### Adjustment of the biaxial strain in the (001) plane to reach a chosen volume per atom for AlGaIn2O6 (Cm)

This workflow searches for the biaxial strain in the (001) plane that brings the volume per atom of AlGaIn2O6 (Cm) to 11.52 Å³ (tolerance 0.03 Å³). Each run is a PBEsol calculation in VASP. Runs are possible at -2, -1, 0, +1 and +2 % and at no other setting.

The first run, at -2 %, gives 11.40 Å³.

Because stretching a crystal usually gives it more volume and the current value is too low, the workflow selects 0 % as the next setting. It returns 11.65 Å³.

A linear estimate from the last two results puts the target at roughly -1.0 %, so the next run is at -1 %. It gives 11.53 Å³.

That is within the tolerance of the target value, and no further runs are needed.